For TiSiC2 (R3m), the mean nearest-neighbour distance depends on the biaxial strain in the (0001) plane. The aim is to find the setting that gives 1.918 Å within a tolerance of 0.001 Å, and PET-MAD-S 1.6+D3(BJ) calculations in UPET are used for this. The settings at which a calculation may be performed are restricted to -2, -1, 0, +1 and +2 %.

A starting value of 1.916 Å is obtained at 0 %. The next setting is fixed by the observation that stretching a crystal usually moves its atoms apart. As the present value is too low, the run is made at +1 %. It gives 1.922 Å. The target of 1.918 Å cannot be met with the available settings. It falls between the results for the adjacent settings 0 % and +1 %, neither of which is close enough. The setting 0 % is the nearest, with 1.916 Å. By straight-line interpolation, the target would be reached at about +0.3 %.